Finding the biaxial strain in the (111) plane that gives AlAs (zinc blende) the wanted volume per atom

For AlAs (zinc blende), I look for the biaxial strain in the (111) plane that brings the volume per atom to 22.75 Å³, with a tolerance of 0.03 Å³. Each run is a PBEsol calculation in VASP 6.6.1. I can only run the calculation at the following settings: -1, -0.5, 0, +0.5 and +1 %.

The first run, at -1 %, gives 22.59 Å³. My result is too low at this point. Since stretching a crystal usually gives it more volume, the next setting should be -0.5 %. It gives 22.75 Å³. The result is close enough to the target, so I end the search after two runs.